PBE+D3 calculations with GPAW 26.7.0 locate the pressure giving SiGeN2F2 (Cmmm) a band gap of 1.235 eV (tolerance 0.004 eV). Geometries come from an earlier relaxation with PBE+D3(BJ). The accessible settings are restricted to 0, 1.5, 3, 4.5 and 6 GPa.

At 0 GPa, the result is 1.148 eV. An end setting was tried first, and its result fell below the target. Settings on one side are left, so 1.5 GPa is run next, yielding 1.149 eV. Continuing beyond the last setting to 3 GPa gives 1.170 eV. From a straight line through the last two points, the target lies near 7.6 GPa. The run at 6 GPa, closest to it, yields 1.236 eV. With this result within tolerance, the search for 1.235 eV ends.